### Finding the biaxial strain in the (001) plane that gives Ta (bcc) a target density

This search looks for the biaxial strain in the (001) plane at which Ta (bcc) reaches a density of 16.24 g/cm³, within 0.01 g/cm³. I ran the calculations with spline MEAM in LAMMPS. I can only run calculations at the following settings: -1, -0.5, 0, +0.5 and +1 %.

Starting point: 0 %, result 16.37 g/cm³. The last value was too high. Because stretching a crystal usually lowers its density, I chose +1 % for the next run, and it gave 16.24 g/cm³. The result lies within the tolerance of the target, so no further runs are needed.